**Which strain along [100] under uniaxial stress gives ZrO2 (P2_1/c) the wanted minimum direct gap**

At what strain along [100] under uniaxial stress does the minimum direct gap of ZrO2 (P2_1/c) reach 3.488 eV, within 0.005 eV? Calculations with LDA in SIESTA answer the question. A separate method, r2SCAN, was used to relax the structures first. The calculations could be run only at -2.4, -1.2, 0, +1.2 and +2.4 %.

The search begins at 0 %, which gives 3.514 eV. So far the value is too high. To learn which way to move, we also run at -1.2 %. That gives 3.546 eV. Following a straight line through the last two points leads to about +1.0 %. The nearest setting on offer is +1.2 %, and it yields 3.499 eV. The value moved toward the target but did not reach it. The next run, at +2.4 %, goes further. It gives 3.486 eV. That is within the tolerance, so the search ends here. Between the runs, an interpolation puts exactly 3.488 eV at about +2.22 %.